## The biaxial strain in the (001) plane that gives LaS (rock salt) a chosen volume per atom

Runs with PBE+D3(BJ) in Quantum ESPRESSO 7.5 search for the biaxial strain in the (001) plane that brings the volume per atom of LaS (rock salt) to 25.86 Å³, within 0.07 Å³. At 0, +1, +2 and +3 % a run is possible, and at no other setting.

At 0 %, the first result is 24.56 Å³. Current value: too low. It is known that stretching a crystal usually gives it more volume. Accordingly, +1 % comes next and gives 25.00 Å³. A straight line through the last two runs reaches the target near +3.0 %. The nearest available setting is +3 %, which gives 25.90 Å³. That is within the tolerance of the target, so the search ends.